Formation energy among crystals that contain silicon

We search 10 crystals that contain silicon for a formation energy of -2.77 eV/atom, within 0.09 eV/atom, calculating one candidate at a time with SevenNet-l3i5 in SevenNet. The mean nearest-neighbour distance of each candidate, known from earlier calculations, is listed below.

| candidate | structure | mean nearest-neighbour distance (Å) |
|---|---|---|
| PtRu3SiGe3 | Pm | 2.4760 |
| Mo3SiC2 | P6_3/mmc | 2.2200 |
| NiPt3Si4 | Pmc2_1 | 2.3898 |
| ScZr3Hf4Si4Ge4 | Cm | 2.6465 |
| FeCo2Si6 | P-3m1 | 2.3112 |
| SiO2 | P3_121 | 1.6253 |
| Mg3Al2Si3N8 | Pm | 1.8241 |
| VPtSi | half-Heusler | 2.5212 |
| Hf2Si4GeSnO16 | P-4m2 | 1.7146 |
| TiV3Co2Pd2Si4 | Pm | 2.3741 |

Since earlier results for crystals that contain silicon mostly pair a larger mean nearest-neighbour distance with a higher formation energy, the candidates are chosen accordingly.

Starting with PtRu3SiGe3, the result is -0.40 eV/atom.

Being above the target, this calls for a smaller mean nearest-neighbour distance. SiO2, at 1.6253 Å, gives -2.79 eV/atom.

This crystal meets the target of -2.77 eV/atom within the tolerance, and the search stops.